I ask which of 10 crystals of space group C2/c has a band gap of 1.597 eV, within 0.070 eV, and calculate the band gap for one candidate at a time with PBEsol in the unnamed plane-wave code. I list the mean nearest-neighbour distance of each candidate as found in earlier calculations.

```
candidate  mean nearest-neighbour distance (Å)
Ca2VN3                                   1.986
Sn3TeSe2                                 2.978
ScPS2                                    2.261
Ge3TeSe2                                 2.792
Pb3TeSe2                                 3.061
AuSn2Sb2                                 2.844
SbS2                                     2.519
Ga2GeO5                                  1.829
KAgSiO3                                  1.885
Sr3Si2As4                                2.603
```

In earlier results for crystals of space group C2/c, crystals with a larger mean nearest-neighbour distance mostly had a smaller band gap. I rely on this when picking the next candidate. I start with Ga2GeO5 and obtain 2.587 eV. Since the result lies above the target, I choose a candidate with a larger mean nearest-neighbour distance. It is SbS2 (2.519 Å), and the result is 0.277 eV. The linear estimate through the last two points is a mean nearest-neighbour distance of 2.125 Å. The nearest candidate still open is ScPS2, with 2.261 Å. The result is 0.000 eV. The result for ScPS2 moved away from the target, against the rule of thumb, so mean nearest-neighbour distance is not all that counts. I continue the search. To bring the value up I take KAgSiO3, whose mean nearest-neighbour distance of 1.885 Å is smaller. It yields 1.569 eV. So this is the crystal the search was meant to find.